Which biaxial strain in the (001) plane yields the wanted density for TaNbAl6 (P4/mmm)

Runs with PBEsol in VASP search for the biaxial strain in the (001) plane that brings the density of TaNbAl6 (P4/mmm) to 5.813 g/cm³, within 0.010 g/cm³. At -1, -0.5, 0, +0.5 and +1 % a run is possible, and at no other setting.

Run one: 0 %, giving 5.790 g/cm³. Current value: too low. It is known that stretching a crystal usually lowers its density. Accordingly, -1 % comes next and gives 5.886 g/cm³. The target lies between the results at -1 % and 0 %. So -0.5 %, between them, comes next. It gives 5.838 g/cm³. With -0.5 % and 0 % adjacent and the target of 5.813 g/cm³ between their results, the search can go no further. Each misses the tolerance. The closer one is 0 %, giving 5.790 g/cm³. A line through both results meets the target at about -0.24 %.

Every run mentioned so far is collected in the following table, first to last.

| strain (%) | density (g/cm³) |
|---|---|
| 0 | 5.790 |
| -1 | 5.886 |
| -0.5 | 5.838 |